### The electron affinity of films that contain bromine and the search for a wanted value

We seek, among 13 films that contain bromine, a crystal with an electron affinity of 4.70 eV to within 0.20 eV. Each candidate is calculated in turn with r2SCAN, using GPAW 26.7.0. Previous calculations have already established the band gap of the candidates, and these values are listed here.

| candidate | crystal structure | film | band gap (eV) |
|---|---|---|---|
| Cs2IBr(110) | P4/mmm | 15.5 Å | 4.37 |
| Cs2SeBr6(111) | Fm-3m | 18.5 Å | 2.19 |
| BaBr2(001) | Pnma | 14.8 Å | 5.00 |
| K5Br2Cl3(100) | C2/m | 19.9 Å | 4.43 |
| PbHBrO(100) | Pnma | 7.3 Å | 3.31 |
| Ge4Br(0001) | – | 13 Å, H-capped, Br at the surface | 0.17 |
| CdBiS2Br(100) | C2/m | 13.3 Å | 1.16 |
| K2PtBr6(111) | Fm-3m | 5.8 Å | 1.81 |
| Rb2CuBr2Cl2(001) | Cmce | 10.7 Å | 0.81 |
| SrHBr(100) | P4/nmm | 6.3 Å | 4.27 |
| RbBrO3(11-20) | R3m | 9.2 Å | 4.69 |
| Cs3BrCl2(11-20) | P-3m1 | 9.9 Å | 4.63 |
| MgInBr3(001) | Pnma | 22.7 Å | 2.30 |

Earlier results for films that contain bromine show that those with a larger band gap mostly have a smaller electron affinity. This guides the choice among the candidates.

For the first candidate, K5Br2Cl3(100), the electron affinity is found to be 2.14 eV.

Being too low, this points towards a smaller band gap. The candidate K2PtBr6(111), with a band gap of 1.81 eV, gives 4.76 eV.

This is the crystal that was sought, and the search ends here.